Calculations (LDA, GPAW 26.7.0) are used to find at which pressure the maximum atomic spin moment of V2Se2S (P-3m1) equals 0.5 μB, to within 0.1 μB. The calculations used structures previously relaxed with PBE+D3(BJ). The available settings are limited to 0, 0.5, 1 and 2 GPa.

A first run at 0 GPa gives 1.8 μB. 1 GPa was chosen next, because the first run, made at one end of the range, had given a value that was too high and left settings on only one side. It gave 1.5 μB.

Not far enough yet. The next run is at 2 GPa: 0.5 μB. The value is within the tolerance, and the search was stopped here, after three runs.

A record of all runs, in chronological order, is given below.

| pressure (GPa) | max. spin moment of an atom (μB) |
|---|---|
| 0 | 1.8 |
| 1 | 1.5 |
| 2 | 0.5 |